Selecting among films that contain fluorine by net spin moment per atom

The task is to find, among 8 films that contain fluorine, a crystal with a net spin moment per atom of 0.294 μB. The tolerance is 0.010 μB. The calculations use PBE in Quantum ESPRESSO, one candidate at a time. The mean nearest-neighbour distance of every candidate is known from earlier calculations. It is shown below.

```
candidate         crystal structure    film  mean nearest-neighbour distance (Å)
Rb2KCrF6(110)                 Fm-3m  12.7 Å                               2.1818
MgNiF4(100)                    Cmmm  13.2 Å                               1.9839
LiFeF4(100)                    Cmmm   9.7 Å                               1.8795
Cs2TlFeF6(110)                Fm-3m   6.6 Å                               2.2229
AlFeF5(100)                    Immm   9.0 Å                               1.8280
Rb2LiFeF6(11-20)              P-3m1   6.1 Å                               2.0850
CrCuF4(100)                    Cmmm   6.8 Å                               1.9648
VBiN2F2(010)                   Cmmm  11.3 Å                               2.0000
```

For films that contain fluorine, earlier results link mean nearest-neighbour distance and net spin moment per atom. When the mean nearest-neighbour distance is larger, the net spin moment per atom is mostly smaller. This guides the search.

The search begins with LiFeF4(100), which gives 0.787 μB.

Since the result is too high, the next candidate has a larger mean nearest-neighbour distance. It is Rb2KCrF6(110), whose mean nearest-neighbour distance is 2.1818 Å. The calculation gives 0.300 μB.

The value for Rb2KCrF6(110) is 0.300 μB. This meets the target of 0.294 μB.